This page tracks a search: what pressure brings the lattice parameter b of ZrHfV2Si4 (Pmm2) to 7.19 Å, to within 0.02 Å? The calculations use r2SCAN in VASP. The workflow accepts only 0, 2.5, 5 and 10 GPa as settings, so the answer has to come from this list.

Starting at 10 GPa, we obtain 7.16 Å. The current value is too low. Physics tells us that pressure usually shortens the lattice parameters. On that basis we pick 2.5 GPa next and get 7.28 Å. The target lies between the results at 2.5 GPa and 10 GPa, so we try 5 GPa, which lies between them. It gives 7.24 Å. Between 5 GPa and 10 GPa there is no further setting to try, and neither result falls within the tolerance of the target. The best we have is 10 GPa, which gives 7.16 Å. Interpolating linearly, 7.19 Å would lie at about 8.1 GPa.

The table gives the full list of runs in the order in which they were made.

```
pressure (GPa)  b (Å)
10               7.16
2.5              7.28
5                7.24
```